The question is which thickness of a film with (10-10) faces brings the surface energy of V2AlC (P6_3/mmc) to 3.284 J/m², within 0.001 J/m². It is answered by r2SCAN calculations carried out with the unnamed code. Runs are available at 5, 7.5, 10 and 12.5 Å and at no intermediate or further settings.

A first run at 7.5 Å results in 3.276 J/m².

Because the value is too low and one point does not give the direction, the next run is at 5 Å. The result is 2.986 J/m².

Going the other way, to 12.5 Å, gives 3.283 J/m², because the previous step moved away from the target.

Since this is close enough to 3.284 J/m², the search is complete.

The runs described above are listed in the following table in order of execution.

\begin{tabular}{lr}
\hline
thickness (Å) & surface energy (J/m²) \\
\hline
7.5 & 3.276 \\
5 & 2.986 \\
12.5 & 3.283 \\
\hline
\end{tabular}